We search for the biaxial strain in the plane normal to [001] that brings the pressure of NbH2 (CdI2 type) to 6 GPa, allowing 1 GPa, using r2SCAN+rVV10 in the unnamed plane-wave code. Calculations can be done at -4.91, -2.77, -1.08, -0.58 and +0.61 % only, which sets the resolution of the answer.

We start at +0.61 % and obtain -1 GPa. The current result is too low, and stretching a crystal lowers the pressure in it. The search accordingly continues with -1.08 % and obtains 2 GPa. A straight line through the last two runs reaches the target at about -3.33 %. The nearest available setting is -2.77 %, which gives 6 GPa. That meets the target of 6 GPa within the tolerance. The search ends after three runs.